For TiWSiC (R3m), what biaxial strain in the (0001) plane gives a volume per atom of 13.34 Å³ within 0.03 Å³? Calculations with r2SCAN, done in VASP, will tell us. The available settings are -2.4, -1.2, 0, +1.2 and +2.4 %. Any answer therefore has to be one of these values.

A first run at 0 % returns 13.07 Å³.

The result so far is too low. Since stretching a crystal usually gives it more volume, the next setting should lie on the side that corrects this, so we ran +2.4 %, which gave 13.34 Å³. The value is within the tolerance, which completes the search after two runs.